**Selecting among crystals that contain indium by band gap**

Among 14 crystals that contain indium, the task is to find one with a band gap of 3.064 eV, within 0.080 eV. The band gap is calculated with PBE0@PBE in GPAW, one candidate at a time. Before these calculations, the structures were relaxed with PBEsol.

Each candidate's mean atomic mass is already available and is shown in the table below.

| candidate | structure | mean atomic mass (u) |
|---|---|---|
| Al3InN4 | Pm | 31 |
| AlIn3P4 | Pmm2 | 62 |
| Al3InAs4 | Pm | 62 |
| Al2InP3 | I-4m2 | 44 |
| Al5In3N8 | P3m1 | 37 |
| YGa4InN6 | P3m1 | 47 |
| YGaIn2N4 | P3m1 | 56 |
| Al5InAs4P2 | Pmm2 | 51 |
| LiIn2AgTe4 | I-4 | 107 |
| AlGa2InO6 | R3 | 38 |
| GaInHgS4 | Aem2 | 73 |
| Y3Al3In2N8 | Cm | 43 |
| AlGa2InP4 | I-42m | 51 |
| Al2Ga2InN5 | R3m | 38 |

For crystals that contain indium, earlier results indicate that the band gap is mostly smaller where the mean atomic mass is higher. The choice of candidates follows this trend.

1. The search begins with AlGa2InP4. Its band gap is 2.937 eV.
2. That is too low. A candidate with a lower mean atomic mass is needed, so YGa4InN6 (47 u) comes next and gives 2.536 eV.
3. Against expectation, YGa4InN6 lies further from the target. The mean atomic mass alone does not decide the outcome, so the search goes on. Since the value is too low, the next choice is AlGa2InO6, with a lower mean atomic mass of 38 u. The result is 5.054 eV.
4. A straight line through the last two results puts the target at a mean atomic mass of about 45 u. Of the candidates left, Al2InP3 comes nearest, at 44 u, and it gives 2.880 eV.
5. A linear estimate from the last two results places the target near a mean atomic mass of 43 u. The closest remaining candidate is Y3Al3In2N8 (43 u), which gives 3.030 eV.

This crystal meets the requirement, and the search ends here.